Which pressure brings the Fermi velocity of YHF (half-Heusler) to 4.71 ×10⁵ m/s, within 0.02 ×10⁵ m/s, was established by successive optB86b-vdW calculations with VASP. Calculations are available only at 0, 4, 8 and 12 GPa, so the search is confined to these settings.

A first run at 0 GPa produces 4.37 ×10⁵ m/s.

With the first run placed at one end of the range of settings and its result too low, the remaining candidates all lay on one side, and the following run, at 8 GPa, gave 4.62 ×10⁵ m/s.

According to a linear estimate from the last two runs, the target lies near 10.9 GPa. At 12 GPa, the nearest setting available, the calculation yields 4.72 ×10⁵ m/s.

This lies within the tolerance, and the search ended there.

The complete series of runs, in the order in which it was carried out, is given in the following table.

| pressure (GPa) | mean Fermi velocity (×10⁵ m/s) |
|---|---|
| 0 | 4.37 |
| 8 | 4.62 |
| 12 | 4.72 |